This entry records a search among 10 crystals that contain cadmium for one with a minimum direct gap of 1.53 eV, within 0.04 eV. Candidates are calculated one after another with G0W0@r2SCAN, using VASP 6.6.1. The crystal structures were relaxed beforehand with r2SCAN.

The mean atomic mass of each candidate is already known and is listed below.

| candidate | structure | mean atomic mass (u) |
|---|---|---|
| ZnCd3S4 | I-42m | 66.4 |
| Cd2PbSe3 | P3m1 | 111.5 |
| Cd2SeS | I-42d | 84.0 |
| MgCdSeS | Pmm2 | 61.9 |
| ZnCd5Se6 | P3m1 | 91.8 |
| ZnCd5Te6 | P3m1 | 116.1 |
| Cd2Pb2TeS3 | R3m | 107.9 |
| CdHgSeS | Pmm2 | 106.0 |
| Mg2ZnCdO4 | P3m1 | 36.3 |
| BeCd2Se3 | P3m1 | 78.5 |

For crystals that contain cadmium, previous results suggest that the minimum direct gap is mostly smaller when the mean atomic mass is higher, and the candidates are chosen with this in mind.

The search starts with CdHgSeS, which gives 0.65 eV.

The value is below the target. The next candidate has a lower mean atomic mass: BeCd2Se3, at 78.5 u, which gives 1.97 eV.

Drawing a straight line through the two latest results gives a mean atomic mass of about 87.7 u. Cd2SeS, with 84.0 u, is the nearest of those remaining and gives 1.83 eV.

On a linear estimate, the target corresponds to a mean atomic mass near 95.8 u. Among the remaining crystals ZnCd5Se6 is closest, at 91.8 u, and its result is 1.51 eV.

The target is met by ZnCd5Se6, at 1.51 eV, after four runs.